Volume per atom of VCdAgO4 (Pnma) as a function of strain along [001] under uniaxial stress

The aim here is to find the strain along [001] under uniaxial stress at which VCdAgO4 (Pnma) has a volume per atom of 13.932 Å³, give or take 0.007 Å³. Each run uses SevenNet-0 in SevenNet 0.13.0. For this, the options are -3.6, -2.4, -1.2 and 0 %, with nothing outside that list.

The search opens with a run at -1.2 %. The result is 14.024 Å³. The current value is too high. It is known that stretching a crystal usually gives it more volume, so -2.4 % is the sensible next setting. It gives 13.977 Å³. A straight line through the last two runs reaches the target at about -3.5 %. The nearest available setting is -3.6 %, which gives 13.931 Å³. This is close enough to 13.932 Å³, and the search ends.